The biaxial strain in the (11-20) plane at which the density of MgZn3O4 (P3m1) attains 5.013 g/cm³, within 0.004 g/cm³, was located by means of PBEsol calculations in VASP. Runs are available at -1, -0.5, 0, +0.5 and +1 % and at no other settings.

The first calculation, at +0.5 %, gave 4.956 g/cm³. The value obtained so far was too low. Since stretching a crystal usually lowers its density, the next run used 0 %, which gave 4.978 g/cm³. The last two results, joined by a straight line, point to about −0.80 %. A calculation at the nearest available setting, −1 %, gave 5.023 g/cm³. As the target lies between the values at −1 % and 0 %, a calculation at −0.5 % followed. This gave 5.001 g/cm³. Although the target of 5.013 g/cm³ is bracketed by the results for −1 % and −0.5 %, two neighbouring settings, neither lies within the tolerance, so the search stops without a match. The closest result is 5.023 g/cm³, obtained with −1 %. Interpolating linearly, the target would be reached at roughly −0.77 %.

The runs set out above are listed again below, in the order in which they were completed.

| strain (%) | density (g/cm³) |
|---|---|
| 0.5 | 4.956 |
| 0 | 4.978 |
| −1 | 5.023 |
| −0.5 | 5.001 |